The aim is to find which of 13 crystals that contain chlorine has a maximum zone-centre phonon frequency without LO shift of 274 cm⁻¹, within 10 cm⁻¹. The maximum zone-centre phonon frequency without LO shift is calculated for one candidate at a time with PBE in VASP 6.6.1. Values of volume per atom from earlier calculations are available for all candidates and are given below.

<table>
<tr><th>candidate</th><th>structure</th><th>volume per atom (Å³)</th></tr>
<tr><td>BaCu2PCl</td><td>I4mm</td><td>24.8</td></tr>
<tr><td>Cd2BiCl</td><td>P-6m2</td><td>33.5</td></tr>
<tr><td>Cs2HfWCl6</td><td>P-3m1</td><td>29.1</td></tr>
<tr><td>NaCaLaCl6</td><td>P312</td><td>29.5</td></tr>
<tr><td>Cs3BrCl2</td><td>Immm</td><td>46.4</td></tr>
<tr><td>LaBe2N2Cl</td><td>P-6m2</td><td>12.9</td></tr>
<tr><td>RbHgCl3</td><td>cubic perovskite</td><td>30.8</td></tr>
<tr><td>Rb3BrCl2</td><td>P-3m1</td><td>33.8</td></tr>
<tr><td>Tl3BrCl2</td><td>P-6m2</td><td>35.9</td></tr>
<tr><td>CuAgCl2</td><td>P4/mmm</td><td>19.8</td></tr>
<tr><td>LiAgBrCl</td><td>P3m1</td><td>26.4</td></tr>
<tr><td>RbNiCl3</td><td>P6_3/mmc</td><td>26.1</td></tr>
<tr><td>Bi4PClO4</td><td>C2/m</td><td>19.5</td></tr>
</table>

Among crystals that contain chlorine, earlier calculations indicate that those with a larger volume per atom generally have a lower maximum zone-centre phonon frequency without LO shift, and the selection was made on this basis. BaCu2PCl is calculated first and gives 394 cm⁻¹. This result is too high, so a crystal with a larger volume per atom is taken next: NaCaLaCl6, with 29.5 Å³. It gives 252 cm⁻¹. From the last two results, a linear estimate gives a volume per atom of roughly 28.8 Å³. The nearest remaining candidate, Cs2HfWCl6, has 29.1 Å³ and gives 262 cm⁻¹. To raise the result, a candidate with a smaller volume per atom is selected: LiAgBrCl (26.4 Å³), giving 264 cm⁻¹. Its value lies within the tolerance, and it is thus the crystal sought.